## A crystal with a given elastic constant C12 among crystals that contain gallium

Which of 11 crystals that contain gallium has an elastic constant C12 of 75.67 GPa, within 6.00 GPa? The elastic constant C12 is calculated with MACE-MPA-0 in MACE, one candidate at a time. The volume per atom of every candidate is already known from earlier calculations. The table lists these values.

| candidate | structure | volume per atom (Å³) |
|---|---|---|
| AlGaIr2 | P4/mmm | 13.9 |
| Al5Ga5As2C6 | P3m1 | 14.1 |
| Ga2Fe3Co3Ni2 | P4mm | 11.9 |
| GaAg2BiO4 | P-3m1 | 15.5 |
| GaP | wurtzite | 21.0 |
| Al5GaAg6O12 | P-31m | 11.7 |
| Al3Ga4InSb8 | P3m1 | 30.5 |
| ScAlGaInS6 | R3 | 20.0 |
| Ti2AlGaO6 | R3 | 10.1 |
| GaRh3Ge2 | P6/mmm | 16.8 |
| GaInAs2 | P-4m2 | 26.7 |

Earlier results for crystals that contain gallium show that those with a larger volume per atom mostly have a lower elastic constant C12. This guides the choice of the next candidate.

First comes Al5GaAg6O12, whose elastic constant C12 is 87.25 GPa.

The value exceeds the target. A crystal with a larger volume per atom is next, Ga2Fe3Co3Ni2 with 11.9 Å³, and it gives 151.11 GPa.

The step to Ga2Fe3Co3Ni2 went the wrong way, contrary to the rule of thumb. The volume per atom is only part of the picture. Since the value is too high, a candidate with a larger volume per atom follows, namely ScAlGaInS6 with 20.0 Å³. The calculation gives 72.12 GPa.

The match is within the tolerance, so the search over crystals is complete.